Which of 10 crystals of three elements has an elastic constant C11 of 386.40 GPa, within 10.00 GPa? The elastic constant C11 is calculated for one candidate at a time, with PET-MAD-S 1.6 in UPET 0.3.1. The following table lists the candidates together with their mean nearest-neighbour distance, taken from earlier calculations.

| candidate | structure | mean nearest-neighbour distance (Å) |
|---|---|---|
| NbSi3C4 | R3m | 1.9139 |
| LaB5C | P4mm | 1.8337 |
| MgCu4S5 | I-4 | 2.2570 |
| Al3Ga4As7 | R3m | 2.4554 |
| TaNb6N7 | R-3m | 2.1914 |
| In2SbAs | R3m | 2.6900 |
| InPd5Sn | R3m | 2.6617 |
| TaMoC2 | P-6 | 2.1095 |
| GaInSe2 | P4/mmm | 2.8455 |
| ZrWC | P3m1 | 2.1902 |

The choice was guided by earlier results for crystals of three elements, in which the elastic constant C11 is mostly lower where the mean nearest-neighbour distance is larger. The first candidate is TaMoC2, and its elastic constant C11 comes out as 431.15 GPa. The last value lies above the target. Moving to a larger mean nearest-neighbour distance, TaNb6N7 (2.1914 Å) is calculated, and 347.92 GPa is obtained. A straight line through the last two results puts the target at a mean nearest-neighbour distance of about 2.1535 Å. Of the remaining candidates, ZrWC comes closest with 2.1902 Å, and it gives 383.02 GPa. The target of 386.40 GPa is matched within the tolerance by this crystal, and the search was closed after three runs.